I want to find the strain along [0001] under uniaxial stress at which Al2SbP (R3m) has a volume per atom of 24.30 Å³, to within 0.02 Å³. The runs use PET-MAD-S 1.6+D3(BJ) in UPET 0.3.1. The setup allows runs at -3, -2, -1 and 0 %, with no settings in between or beyond these.

Starting at 0 %, the calculation gives 24.42 Å³.

So far the result is too high. It is known that stretching a crystal usually gives it more volume. That points to -1 % as the next setting, and it gives 24.30 Å³. This meets the target of 24.30 Å³ within the tolerance, which ends the search.